# The pressure required for a given minimum direct gap of PI3 (R-3)

Calculations with r2SCAN+D3(BJ) in GPAW 26.7.0 are used to find the pressure at which the minimum direct gap of PI3 (R-3) comes to 1.588 eV, allowing a deviation of 0.040 eV. The available settings are restricted to 0, 2, 4 and 8 GPa, and no intermediate values can be computed.

The first run, at 0 GPa, gives 2.392 eV. The next run uses 2 GPa and gives 2.231 eV. It was chosen because the first run, at a setting at one end of the range, had given a value that was too high, which left only settings on one side. On a linear estimate from the preceding two runs, the target should be met near 10.0 GPa. The next run is at 8 GPa, the nearest setting available, and gives 1.597 eV. This value lies within the tolerance, so no further runs are needed.